We seek the pressure that brings the lattice parameter a of ZnTe (P6_3mc) to 4.1966 Å, within 0.0050 Å, using PBEsol calculations in ABINIT 10.8.3. The admissible settings are 0, 1, 2 and 4 GPa, and no others.

At 0 GPa, the first run gives 4.2916 Å.
The value so far is too high. Since pressure usually shortens the lattice parameters, the next setting is 1 GPa, on the side this indicates. It gives 4.2622 Å.
The last two runs, joined by a straight line, put the target near 3.2 GPa. Run at 4 GPa, the closest available: 4.1932 Å.
This is within the tolerance, and the search ends.